# The effective hole mass as a selection criterion for crystals of space group R-3m

The effective hole mass is to be calculated with r2SCAN in VASP, one crystal at a time, until one of 10 crystals of space group R-3m is found with a value of 0.388 mₑ, within 0.030 mₑ. Before the search starts, the band gap of the candidates is already available from earlier calculations. The values are collected here.

```
candidate,band gap (eV)
Ga4I7,1.09
YAl2CNO,0.56
MgGeO2,1.17
NaN3,4.43
LaTlTe2,1.37
Mg3ZnSe4,1.40
Sc4AlN5,0.53
Si3Ge3N8,3.13
AlCuS2,1.80
Li6BiSb,0.95
```

In earlier results for crystals of space group R-3m, those with a larger band gap mostly also had a larger effective hole mass. This trend is used to decide which candidate to try next.

Candidate 1 is Si3Ge3N8, giving 0.803 mₑ. The value is too high. We move to a smaller band gap and take AlCuS2 (1.80 eV), which gives 0.737 mₑ. The value is too high, so the search turns to a smaller band gap: Ga4I7, at 1.09 eV, gives 1.123 mₑ. The rule of thumb fails for Ga4I7, whose result moved away from the target. The band gap is not all that counts, and further candidates are tried. Because the last result exceeds the target, YAl2CNO is taken next for its smaller band gap of 0.56 eV. Its result is 0.454 mₑ. Since the value is too high, the next crystal should have a smaller band gap. The choice is Sc4AlN5, at 0.53 eV, and it yields 0.408 mₑ. The result matches the target of 0.388 mₑ within the tolerance, and this crystal is the one sought. The search ends after five runs.